Which of 12 sulfur-doped crystals has a maximum gap near the Fermi level of 3.3 eV, within 0.1 eV? We calculate the maximum gap near the Fermi level with r2SCAN in the unnamed code, one candidate at a time.

The next table collects the change in volume per atom for each candidate, as found in earlier calculations.

\begin{tabular}{lrrr}
\hline
candidate & crystal structure & defect & change in volume (\%) \\
\hline
ZnCd5Hg2Se8 & Cm & S-doped, cell of 32 atoms & -0.8 \\
Ga2AsP & Pm & S-doped, cell of 24 atoms & 0.3 \\
KNbO3 & P4mm & S-doped, cell of 40 atoms & 3.5 \\
Sc4AlN5 & I4/m & S-doped, cell of 30 atoms & 3.7 \\
AlGa5As6 & R3 & S-doped, cell of 24 atoms & -0.1 \\
Ba2ZrO4 & I4/mmm & S-doped, cell of 35 atoms & 4.1 \\
Ga3AsP2 & Cm & S-doped, cell of 36 atoms & -0.2 \\
NbInO4 & P2/c & S-doped, cell of 24 atoms & 4.7 \\
InAgSe2 & I-42d & S-doped, cell of 40 atoms & -0.7 \\
SrSiO3 & cubic perovskite & S-doped, cell of 40 atoms & 8.8 \\
Ga3SbAs2 & P3m1 & S-doped, cell of 24 atoms & -1.6 \\
MgGeN2 & R-3m & S-doped, cell of 28 atoms & 6.8 \\
\hline
\end{tabular}

For sulfur-doped crystals, earlier results link a larger change in volume per atom to a larger maximum gap near the Fermi level in most cases. We let this steer the search.

For S-doped Ga3AsP2, our first candidate, the maximum gap near the Fermi level is 1.6 eV. That is too low, so we turn to a crystal with a larger change in volume per atom: S-doped Ba2ZrO4, with 4.1 %. It gives 3.3 eV. So this is the crystal we want. The search takes two runs in total.